The share of Si replaced by Ge that gives CoSi2 (fluorite) a chosen distance to the site's neighbours

This search looks for the share of Si replaced by Ge that brings the distance to the site's neighbours of CoSi2 (fluorite) to 2.350 Å. A deviation of up to 0.003 Å is accepted. All runs use PBEsol in Quantum ESPRESSO. Runs were possible only at the settings 0, 6.25, 12.5 and 25 %.

We begin at 12.5 %. The result is 2.343 Å. The value is too low. A single run cannot show the trend, so we also run at 6.25 %. That gives 2.335 Å. The direction of the last step was wrong. A run at 25 %, on the other side, yields 2.350 Å. The result falls within the tolerance. In total, the search took three runs.